Target: a transverse speed of sound of 2.82 km/s, within 0.08 km/s, among 12 crystals with the Heusler structure. Calculations are PBEsol in VASP, one candidate per run. I collected the mean nearest-neighbour distance of the candidates from earlier calculations:

<table>
<tr><th>candidate</th><th>mean nearest-neighbour distance (Å)</th></tr>
<tr><td>Ga2IrRu</td><td>2.5990</td></tr>
<tr><td>KNa2Sb</td><td>3.3283</td></tr>
<tr><td>BaMg2Tl</td><td>3.3037</td></tr>
<tr><td>TiNbRu2</td><td>2.6789</td></tr>
<tr><td>Ga2RhRu</td><td>2.5885</td></tr>
<tr><td>ZrInNi2</td><td>2.6983</td></tr>
<tr><td>Ga2CoRu</td><td>2.5318</td></tr>
<tr><td>LaTlHg2</td><td>3.2159</td></tr>
<tr><td>CoRu2Sn</td><td>2.6462</td></tr>
<tr><td>ZrGaCo2</td><td>2.5886</td></tr>
<tr><td>Ca2LiIn</td><td>3.3026</td></tr>
<tr><td>Cs2IBr</td><td>3.8059</td></tr>
</table>

I go by a trend among crystals with the Heusler structure: a larger mean nearest-neighbour distance usually comes with a lower transverse speed of sound. The first candidate is CoRu2Sn, and its transverse speed of sound comes out as 2.57 km/s. Below target. Next candidate: Ga2CoRu, mean nearest-neighbour distance 2.5318 Å, which is smaller. It gives 3.13 km/s. Linear estimate: mean nearest-neighbour distance about 2.5951 Å. Nearest remaining: Ga2IrRu, 2.5990 Å. Result: 2.82 km/s. Close enough to 2.82 km/s. This is the one.